A search was made for the thickness of a film with (110) faces at which the mean nearest-neighbour distance of Li2O (antifluorite) equals 1.9425 Å to within 0.0010 Å, using PBE+D3(BJ) as implemented in SIESTA. Only the settings 4.9, 8.2, 11.5 and 14.7 Å can be examined, as the runs are restricted to these values.

Starting at 11.5 Å, the calculation gives 1.9590 Å. To learn how the value responds, a second run at 8.2 Å follows the first, too high, result. It gives 1.9512 Å.

The previous step fell short of the target, so the setting was taken further, to 4.9 Å, where the value is 1.9428 Å. This lies within the tolerance, and the search ended there.

A summary of every run described above, listed in chronological order, is provided in the table below.

| thickness (Å) | mean nearest-neighbour distance (Å) |
|---|---|
| 11.5 | 1.9590 |
| 8.2 | 1.9512 |
| 4.9 | 1.9428 |